Target: a minimum direct gap of 4.5 eV, within 0.2 eV, among 11 crystals with the rock-salt structure. Calculations are G0W0@PBE in VASP 6.6.1, one candidate per run. All geometries come from an earlier relaxation with r2SCAN. The mean atomic mass is already known for every candidate and is listed below.

```
candidate  mean atomic mass (u)
BaO                        76.7
SrSe                       83.3
PbS                       119.6
BaSe                      108.2
SrS                        59.8
LiBr                       43.4
CaSe                       59.5
RbBr                       82.7
PbSe                      143.1
SrO                        51.8
SrTe                      107.6
```

Among crystals with the rock-salt structure, a higher mean atomic mass has mostly gone with a smaller minimum direct gap in earlier results, so I let that guide the choice.

1. I started with PbSe and got 0.7 eV.
2. To bring the value up I chose SrSe, whose mean atomic mass of 83.3 u is lower. Its result is 4.2 eV.
3. By a straight line through the last two points, the target lies at a mean atomic mass of about 78.2 u. Of the candidates left, BaO is closest with 76.7 u. It gives 3.3 eV.
4. With BaO the result got further from the target, so the mean atomic mass alone does not decide it. To bring the value up I chose CaSe, whose mean atomic mass of 59.5 u is lower. Its result is 4.6 eV.

That matches 4.5 eV within tolerance, so I have my crystal.